## Finding the biaxial strain in the (001) plane that gives ZrHf2GeO8 (P2/m) the volume per atom I want

The question is at which biaxial strain in the (001) plane the volume per atom of ZrHf2GeO8 (P2/m) reaches 11.623 Å³, within 0.007 Å³, and r2SCAN calculations in VASP are used to find it. Keep in mind that the available settings are limited to -1.5, -1, -0.5 and 0 %.

Starting at 0 %, the calculation yields 11.765 Å³. Because stretching a crystal usually gives it more volume, a result that is too high points toward -0.5 %. Running that setting gives 11.717 Å³. A straight line through the last two runs reaches the target at about -1.48 %. The nearest available setting is -1.5 %, which gives 11.620 Å³. The result is within the tolerance, which ends the search after three runs.

Putting the runs together in the order they were made gives the following table.

\begin{tabular}{lr}
\hline
strain (\%) & volume per atom (Å³) \\
\hline
0 & 11.765 \\
-0.5 & 11.717 \\
-1.5 & 11.620 \\
\hline
\end{tabular}